**Finding the biaxial strain in the (0001) plane at which WMoSe2S2 (P-6m2) reaches a target mean nearest-neighbour distance**

Calculations with MACE-MPA-0+D3(BJ) in MACE 0.3.16 are used to determine the biaxial strain in the (0001) plane at which the mean nearest-neighbour distance of WMoSe2S2 (P-6m2) equals 2.491 Å, within a tolerance of 0.001 Å. The setup permits calculations at 0, +1.2, +2.4 and +3.6 %, and no other values can be chosen.

The run at +3.6 % serves as a starting point and gives 2.500 Å. It is known that stretching a crystal usually moves its atoms apart. With the present value too high, the search therefore continues with +2.4 %, and the result is 2.491 Å. This agrees with the target of 2.491 Å within the tolerance, which concludes the search after two runs.